The aim is to find which of 10 films that contain zinc has an ionisation energy of 3.9 eV, within 0.1 eV. The ionisation energy is calculated with vdW-DF-cx in SIESTA, one candidate at a time. Structural relaxation preceded these calculations and was done with PBE. The band gap of each candidate is known from earlier calculations:

\begin{tabular}{lrrr}
\hline
candidate & crystal structure & film & band gap (eV) \\
\hline
MgZn4CdO6(010) & Cm & 5.0 Å & 1.947 \\
Ca2Zn3CdSb4(10-11) & – & 14 Å, Cd at the surface & 0.518 \\
Zn2CdHgS4(11-20) & P3m1 & 4.0 Å & 2.505 \\
CaZn2Sb2(10-11) & – & 14 Å, Zn at the surface & 0.450 \\
ZnSiN2(11-20) & R3m & 7.6 Å & 1.253 \\
Ca2MgZn3Sb4(10-11) & – & 14 Å, Mg at the surface & 0.559 \\
MgZn2Te3(11-20) & P3m1 & 6.7 Å & 2.179 \\
Ca2Zn3SnSb4(10-11) & – & 14 Å, Sn at the surface & 0.478 \\
ZnBe3Te2S2(11-20) & R3m & 5.8 Å & 1.444 \\
Mg4ZnS5(100) & C2/m & 15.9 Å & 1.335 \\
\hline
\end{tabular}

For films that contain zinc, earlier results show band gaps and ionisation energies rising together in most cases, and the choice of candidates follows this.

We start with Zn2CdHgS4(11-20), which gives 5.9 eV. To lower the result, ZnSiN2(11-20) is chosen for its smaller band gap of 1.253 eV. It gives 5.5 eV. The value is above the target. A candidate with a smaller band gap, CaZn2Sb2(10-11) at 0.450 eV, gives 3.9 eV. This crystal satisfies the target within tolerance and is the one sought.